I ask which of 11 films that contain silicon has a work function of 4.15 eV, within 0.04 eV, and calculate the work function for one candidate at a time with PBEsol in VASP. The mean nearest-neighbour distance of each candidate is known from earlier calculations and is listed below.

| candidate | crystal structure | film | mean nearest-neighbour distance (Å) |
|---|---|---|---|
| NiPtSi2(100) | Pmn2_1 | 5.2 Å | 2.29 |
| ZrTiSi2(010) | P2_1/m | 5.5 Å | 2.49 |
| HfVNiSi2(100) | I-4m2 | 3.7 Å | 2.40 |
| HfPdSi(010) | Pnma | 3.9 Å | 2.54 |
| HfTiSi(001) | Cmcm | 4.3 Å | 2.66 |
| WMo3Si8(010) | Immm | 3.9 Å | 2.49 |
| NbWSi4(010) | P2_1/m | 9.1 Å | 2.56 |
| PdSi(001) | Pnma | 6.1 Å | 2.41 |
| HfTiSi2(100) | Pmn2_1 | 3.7 Å | 2.51 |
| NbAl2WSi2(100) | – | 8 Å, Al at the surface | 2.61 |
| Co2NiSi6(100) | I4/mmm | 7.5 Å | 2.29 |

Among films that contain silicon, a larger mean nearest-neighbour distance has mostly gone with a smaller work function in earlier results. I let this guide which candidate to try.

1. Beginning with HfPdSi(010), I get 4.44 eV.
2. To bring the value down I take NbWSi4(010), whose mean nearest-neighbour distance of 2.56 Å is larger. It yields 4.17 eV.

This crystal meets the target of 4.15 eV, so the search ends here.